The question was which of 12 ruthenium vacancies had a defect formation energy of 2.0 eV, within 0.1 eV. I calculated the defect formation energy for one candidate at a time with PBE in Quantum ESPRESSO. Values of outward shift of the neighbours for all candidates were available from earlier calculations, as follows:

| candidate | crystal structure | defect | mean outward shift of neighbours (Å) |
|---|---|---|---|
| AlCuRu | half-Heusler | Ru vacancy, cell of 23 atoms | -0.79 |
| NiRuSi2 | Pmn2_1 | Ru vacancy, cell of 31 atoms | -0.11 |
| Al2Ru | I4/mmm | Ru vacancy, cell of 26 atoms | -0.03 |
| RuGe | P2_13 | Ru vacancy, cell of 31 atoms | -0.06 |
| Ru6WMo | P-6m2 | Ru vacancy (site 2 of 2), cell of 23 atoms | -0.01 |
| Ru | hcp | Ru vacancy, cell of 35 atoms | 0.00 |
| ZrRu | CsCl type | Ru vacancy, cell of 31 atoms | -0.05 |
| RhRu | R-3m | Ru vacancy, cell of 31 atoms | -0.02 |
| AlAgRhRu | F-43m | Ru vacancy, cell of 31 atoms | -0.11 |
| Al2RhRu | Pm | Ru vacancy (site 1 of 3), cell of 23 atoms | -0.02 |
| Al6NiRh2Ru3 | Immm | Ru vacancy (14-fold site), cell of 23 atoms | -0.02 |
| ScRuP | P-62m | Ru vacancy, cell of 26 atoms | -0.01 |

Among ruthenium vacancies, earlier results showed outward shift of the neighbours and defect formation energy mostly rising together: a larger outward shift of the neighbours usually meant a higher defect formation energy. This guided the choice.

I started with the Ru vacancy in AlAgRhRu, which gave -0.7 eV. The result was below the target, so the next candidate needed a larger outward shift of the neighbours. I chose the Ru vacancy in Ru (0.00 Å), which gave 2.8 eV. A linear estimate from the previous two results put the target at an outward shift of the neighbours near -0.03 Å. Next was the Ru vacancy in Al2Ru, whose outward shift of the neighbours of -0.03 Å was the closest left, and it came out at 0.9 eV. Since the value was too low, I went for the Ru vacancy in Ru6WMo, with a larger outward shift of the neighbours of -0.01 Å. It came out at 2.8 eV. Too high, so I moved to a smaller outward shift of the neighbours and tried the Ru vacancy in RhRu, whose outward shift of the neighbours is -0.02 Å. The result was 2.0 eV. Since that was close enough to 2.0 eV, this crystal was the one sought.